Here we search for the biaxial strain in the (0001) plane that brings the mean nearest-neighbour distance of In4AsP3 (R3m) to 2.555 Å, to within 0.001 Å. Each trial is a calculation with PBEsol in VASP. Only -2, -1, 0, +1 and +2 % are available as settings for the runs, and any answer must be chosen from among them.

At +1 %, the starting point of the search, the result is 2.561 Å. Because the current value is too high, we need to push it the other way. Here a basic physical fact helps: stretching a crystal usually moves its atoms apart. Following it, we choose -1 % and obtain 2.548 Å.

The last two runs define a straight line that crosses the target at around +0.1 %. At 0 %, the closest setting to that, the result is 2.555 Å. That result is close enough to the target, 2.555 Å, and the search ends after three runs.